A search of crystals that contain silicon for a specified formation energy

This section identifies a crystal among 13 crystals that contain silicon whose formation energy equals -1.88 eV/atom within 0.10 eV/atom. Each candidate is calculated in turn with HSE06 in VASP. The table below gives the mean nearest-neighbour distance of every candidate from earlier calculations.

```json
[
  {"candidate": "SiO2 (C2/m)", "mean nearest-neighbour distance (Å)": 1.764},
  {"candidate": "CdSiO3 (R-3c)", "mean nearest-neighbour distance (Å)": 1.897},
  {"candidate": "Cd4SiGe3As4P4 (P1)", "mean nearest-neighbour distance (Å)": 2.394},
  {"candidate": "Zn4Si3SnP8 (C2)", "mean nearest-neighbour distance (Å)": 2.294},
  {"candidate": "TiSi3O8 (P3m1)", "mean nearest-neighbour distance (Å)": 1.621},
  {"candidate": "Au2HgSiTe3S (Cm)", "mean nearest-neighbour distance (Å)": 2.449},
  {"candidate": "Cd4SiGeO8 (P2/m)", "mean nearest-neighbour distance (Å)": 1.974},
  {"candidate": "Zr2SiGeO8 (I-4m2)", "mean nearest-neighbour distance (Å)": 1.755},
  {"candidate": "ZnSiSbAs (C2)", "mean nearest-neighbour distance (Å)": 2.459},
  {"candidate": "Si3N4 (P6_3/m)", "mean nearest-neighbour distance (Å)": 1.729},
  {"candidate": "ZnSiAsP (I2_12_12_1)", "mean nearest-neighbour distance (Å)": 2.319},
  {"candidate": "Si2Bi2O7 (Fd-3m)", "mean nearest-neighbour distance (Å)": 1.930},
  {"candidate": "MgCuAgSiSe4 (I-4)", "mean nearest-neighbour distance (Å)": 2.392}
]
```

For crystals that contain silicon, a larger mean nearest-neighbour distance mostly goes with a higher formation energy in earlier results. We use this trend to choose the next candidate.

1. For MgCuAgSiSe4, the first candidate, the calculation gives -0.66 eV/atom.
2. The result lies above the target, which points to Cd4SiGeO8 with its smaller mean nearest-neighbour distance of 1.974 Å. It yields -1.54 eV/atom.
3. From a straight line through the two most recent results, the target corresponds to a mean nearest-neighbour distance of about 1.812 Å. The closest remaining crystal is SiO2 (1.764 Å), with a result of -2.75 eV/atom.
4. A linear estimate from the last two results places the target near a mean nearest-neighbour distance of 1.915 Å. The nearest remaining candidate, Si2Bi2O7 with 1.930 Å, yields -1.86 eV/atom.

This crystal is therefore the one we look for, and the search ends.